Here we search 11 crystals of space group P3m1 for a minimum optical phonon frequency of 137.3 cm⁻¹, allowing 5.0 cm⁻¹. The calculations use r2SCAN in the unnamed code and treat one candidate at a time. From earlier calculations, the bulk modulus of each candidate is already known. The values are listed below.

| candidate | bulk modulus (GPa) |
|---|---|
| Si2Ge3Sn | 71 |
| Si5SnC6 | 206 |
| ZrWC | 232 |
| Nb3Al2WC2 | 195 |
| SiSnC2 | 173 |
| GaIn3N4 | 149 |
| MgZn2Te3 | 45 |
| TaNbC | 252 |
| Si7GeC8 | 223 |
| VMoC | 260 |
| Hf3Al2WC2 | 162 |

In earlier results for crystals of space group P3m1, crystals whose bulk modulus is higher mostly have a minimum optical phonon frequency that is higher. This gives us a reasonable order in which to try the candidates.

For VMoC, the first crystal we calculate, the minimum optical phonon frequency is 217.6 cm⁻¹. That lies above the target, so we look for a lower bulk modulus. The choice is Hf3Al2WC2, whose bulk modulus is 162 GPa, and the result is 58.5 cm⁻¹. A linear estimate gives a bulk modulus of about 211 GPa. Among the remaining candidates, Si5SnC6 comes closest at 206 GPa. It gives 94.8 cm⁻¹. From a linear estimate based on the last two runs, the target should lie at a bulk modulus near 258 GPa. The closest candidate left is TaNbC, with 252 GPa. Its result is 143.9 cm⁻¹. The last two results give a linear estimate. The target should lie at a bulk modulus of about 246 GPa. Among those left, ZrWC is closest at 232 GPa. It yields 134.0 cm⁻¹. This is close enough to the target, so we have found the crystal in question.